The aim is to find which of 14 crystals that contain platinum has a maximum atomic spin moment of 3.85 μB, within 0.10 μB, calculating one candidate at a time with PBEsol in SIESTA. All structures come from an earlier relaxation with PBE. Listed here is density of states near the Fermi level for the candidates, as found in earlier calculations.

```
candidate    structure  DOS within 0.2 eV of the Fermi level (states/eV per atom)
FeNi2Pt           R-3m                                                        1.1
Mn3Pt3SbP2         P-6                                                        0.4
FeNi6Pt           Pmm2                                                        1.3
Ni5Pt             Pmmm                                                        1.7
FeCuAuPt          Pmm2                                                        0.7
FeNi2Pt           P3m1                                                        1.2
MnNi2Pt           C2/m                                                        1.1
Fe2NiPt           Cmmm                                                        0.6
MnPt3       Cu3Au type                                                        0.8
FeNiPt2           Pmmm                                                        1.1
NiPdPt2           Pmmm                                                        1.6
Fe5Pt            P-3m1                                                        1.0
CoCuAuPt          Pmm2                                                        0.9
Mn5Pt2Re        P4/mmm                                                        0.8
```

Guiding the choice is a rule from earlier results for crystals that contain platinum: as density of states near the Fermi level rises, maximum atomic spin moment mostly falls.

A first calculation on Ni5Pt yields 0.69 μB.

Too low. Next is Fe2NiPt, whose density of states near the Fermi level of 0.6 states/eV per atom is lower, with a result of 2.82 μB.

Since the result is too low, Mn3Pt3SbP2 is chosen next for its lower density of states near the Fermi level of 0.4 states/eV per atom, and it gives 3.79 μB.

With 3.79 μB, Mn3Pt3SbP2 meets the target after three runs.